**Adjusting the biaxial strain in the (0001) plane to obtain a chosen volume per atom for ZnCdHgS3 (P3m1)**

At which biaxial strain in the (0001) plane does the volume per atom of ZnCdHgS3 (P3m1) come to 24.042 Å³, within 0.060 Å³? This question is answered here with PBE calculations in VASP. Only the settings -2, -1, 0, +1 and +2 % were available for the runs.

At 0 %, the first calculation gives 24.343 Å³.

Physics gives a clear hint here: stretching a crystal usually gives it more volume. With the value too high, the next setting to try was -2 %, and it produced 23.735 Å³.

From a linear estimate based on the last two runs, the target should be reached at about -1.0 %. Running at the nearest available setting, -1 %, gives 24.038 Å³.

This value is sufficiently close to the target, and so no further runs were needed.